**Searching among films with (10-10) faces for a target surface energy**

Which of 14 films with (10-10) faces has a surface energy of 2.030 J/m², within 0.100 J/m²? The surface energy is calculated for one candidate at a time, with PET-OMAD-S in UPET 0.3.1.

Earlier calculations give the mean nearest-neighbour distance for each candidate, as shown below.

<table>
<tr><th>candidate</th><th>crystal structure</th><th>film</th><th>mean nearest-neighbour distance (Å)</th></tr>
<tr><td>Zn3Cd3TeSe3S2(10-10)</td><td>P31m</td><td>18.9 Å</td><td>2.4242</td></tr>
<tr><td>YMgGa(10-10)</td><td>P-62m</td><td>12.3 Å</td><td>2.8342</td></tr>
<tr><td>GaAs(10-10)</td><td>wurtzite</td><td>13.9 Å</td><td>2.4278</td></tr>
<tr><td>Pb2SeS(10-10)</td><td>R-3m</td><td>6.1 Å</td><td>2.7529</td></tr>
<tr><td>Li3YBi2(10-10)</td><td>P-3m1</td><td>4.0 Å</td><td>2.8799</td></tr>
<tr><td>WN(10-10)</td><td>wurtzite</td><td>10.1 Å</td><td>2.0073</td></tr>
<tr><td>Al3Pt2(10-10)</td><td>P-3m1</td><td>10.9 Å</td><td>2.4843</td></tr>
<tr><td>Na2MgSn(10-10)</td><td>P6_3/mmc</td><td>13.0 Å</td><td>3.0098</td></tr>
<tr><td>Sn3Te2Se(10-10)</td><td>P-3m1</td><td>7.6 Å</td><td>2.8790</td></tr>
<tr><td>MnBe2(10-10)</td><td>P6_3/mmc</td><td>3.6 Å</td><td>2.0435</td></tr>
<tr><td>ZrHfC2(10-10)</td><td>R-3m</td><td>5.7 Å</td><td>2.1334</td></tr>
<tr><td>CsRbCl2(10-10)</td><td>P-3m1</td><td>4.0 Å</td><td>3.1555</td></tr>
<tr><td>TiTaC2(10-10)</td><td>R-3m</td><td>3.6 Å</td><td>2.0545</td></tr>
<tr><td>TiNbC2(10-10)</td><td>R-3m</td><td>5.4 Å</td><td>2.0173</td></tr>
</table>

Earlier results for films with (10-10) faces show that those with a larger mean nearest-neighbour distance mostly have a lower surface energy. This guides the choice of the next candidate.

The calculation for TiNbC2(10-10), the first candidate, yields 3.927 J/m². Since the value lies above the target, Al3Pt2(10-10) follows, with its larger mean nearest-neighbour distance of 2.4843 Å. It yields 2.051 J/m². Al3Pt2(10-10) meets the target with 2.051 J/m².